At which pressure does the band gap of ZnSiP2 (chalcopyrite) come to 1.28 eV, to within 0.01 eV? This question is addressed through PBE calculations carried out in the unnamed code. Only the settings -1, 0, 1.8, 3, 4.2, 7, 9, 15, 30, 50 and 100 GPa are open to calculation in the present work.

The initial run was made at 0 GPa and produced 1.36 eV. This value is too high, and a single run does not show in which direction to proceed. A second run was therefore made at 4.2 GPa, giving 1.25 eV. A linear estimate from the last two results places the target at about 3.1 GPa. The run was made at 3 GPa, the closest setting available, and yielded 1.28 eV. The result is within the tolerance, so no further runs are required.